**Crystals of four elements: screening by minimum optical phonon frequency**

The aim is a minimum optical phonon frequency of 176.13 cm⁻¹, within 2.00 cm⁻¹, among 12 crystals of four elements. Each candidate gets its own PBEsol calculation in the unnamed plane-wave code. Bulk moduli for each candidate, from earlier calculations:

```
candidate,structure,bulk modulus (GPa)
NiCuPdSn,Pmmm,168.67
Mg2Zn2CdO5,Imm2,125.56
SrZrNi4P4,C2/m,155.70
SnPb3Te2Se2,R3m,49.38
ZnCdSi2As4,I-4,70.77
LiTaCu2S4,P-42m,26.40
SrCaCu2P2,P-3m1,77.67
ZrSiN2O,Cc,129.63
Zr2HfTiO8,C222,187.38
Ti3NbAl2N2,P3m1,172.79
CaMgZn4As4,P2/m,65.87
NbVCO,P3m1,267.82
```

Within crystals of four elements, earlier results mostly pair a higher bulk modulus with a higher minimum optical phonon frequency. The selection follows this.

Starting with Zr2HfTiO8, the result is 91.93 cm⁻¹.

Since this falls short, a candidate with a higher bulk modulus is chosen: NbVCO (267.82 GPa), which returns 175.81 cm⁻¹.

Found it. This crystal meets the tolerance after two runs.